**Finding the biaxial strain in the (001) plane that gives GaInS3 (C2/m) a chosen volume per atom**

For GaInS3 (C2/m), we want the biaxial strain in the (001) plane that gives a volume per atom of 22.092 Å³ within 0.030 Å³. Calculations with r2SCAN in VASP 6.6.1 settle this. Runs are possible only at the following settings: -0.5, 0, +0.5 and +1 %.

Starting at −0.5 %, we get 21.685 Å³. The current result is too low. We know that stretching a crystal usually gives it more volume, so we move to +0.5 %, and the value there is 22.003 Å³. A linear estimate from the last two runs puts the target near +0.78 %. We run at +1 %, the closest setting available, and get 22.161 Å³. Neither +0.5 % nor +1 % gives a result within the tolerance, although the target of 22.092 Å³ lies between them and no setting lies between the two. Of these, +1 % is closest, with 22.161 Å³. Drawing a straight line between the two results, the target would be reached at about +0.78 %.